The question is at which number of layers the ionisation energy of MgCl2 (CdI2 type) reaches 8.19 eV, within 0.01 eV. It is answered by calculations with PBE+D3(BJ) in VASP. At settings other than 1, 2, 3 and 4 layers, no runs could be done.

A first run is made at 3 layers. It gives 8.09 eV. This value is too low. Since a single run does not indicate in which direction to proceed, a second run is made at 1 layer. It gives 8.22 eV. Between 1 layer and 3 layers the result passes the target. A run at the intermediate setting 2 layers gives 8.19 eV. The result therefore agrees with the target of 8.19 eV within the tolerance, and no further run is needed.

The following table records each run in the sequence in which it was made.

| layers | ionisation energy (eV) |
|---|---|
| 3 | 8.09 |
| 1 | 8.22 |
| 2 | 8.19 |